Exercise: at which pressure does the Fermi velocity of TiNbSiGe (Pmmm) reach 4.77 ×10⁵ m/s, within 0.01 ×10⁵ m/s? We answer this with calculations using optB88-vdW in CP2K. A calculation is possible at 0, 2.5, 5 and 10 GPa, but at no other setting.

We start at 10 GPa. The result is 4.82 ×10⁵ m/s. Since the first run sits at the end of the range and gives a value that is too high, only one direction is open. We try 2.5 GPa. This gives 4.73 ×10⁵ m/s.

By a linear estimate, the target is reached at about 5.8 GPa. We take 5 GPa, the nearest setting. The run gives 4.76 ×10⁵ m/s. This meets the target of 4.77 ×10⁵ m/s within the tolerance. The search took three runs.